At which number of layers does the ionisation energy of GaSe (P-6m2) reach 5.639 eV, within 0.040 eV? Calculations with HSE06@PBE in GPAW 26.7.0 answer this. The structures used here are those relaxed with PBE+D3(BJ). The accessible settings are limited to 1, 2, 3 and 4 layers.

At 4 layers, the first result is 5.532 eV. The first run used an extreme setting and gave a value that is too low, which leaves settings on one side only. The next is 2 layers, giving 5.822 eV. With the target between the results at 2 layers and 4 layers, the next run at 3 layers gives 5.652 eV. This meets the target within the tolerance, and no further runs are needed.